The density of crystals of space group C2/m and how to select by it

Using PBE calculations in SIESTA, one crystal at a time, we look among 10 crystals of space group C2/m for a density of 6.861 g/cm³, within 0.200 g/cm³.

For each candidate we already know the mean atomic mass, as shown in the following table.

| candidate | mean atomic mass (u) |
|---|---|
| Ga2Pt3Sb2 | 138.3 |
| MoP2 | 52.6 |
| CoAu2Rh | 138.9 |
| Ga2Pd3Sb2 | 100.3 |
| Ga2Ni3Sb2 | 79.9 |
| Li2Au3Sn | 120.6 |
| Na6ZnTl2 | 68.0 |
| Sr2ZrRuO6 | 46.4 |
| Ta3V2C5 | 70.5 |
| CrPdO2 | 47.6 |

To guide the choice, we use what earlier results for crystals of space group C2/m show, namely that a higher mean atomic mass usually comes with a higher density.

We start with Ta3V2C5, for which the calculation gives 11.144 g/cm³. We are above the target and therefore move to a lower mean atomic mass. For CrPdO2, at 47.6 u, we find 6.961 g/cm³. The result meets the condition, so this is the crystal sought, found after two runs.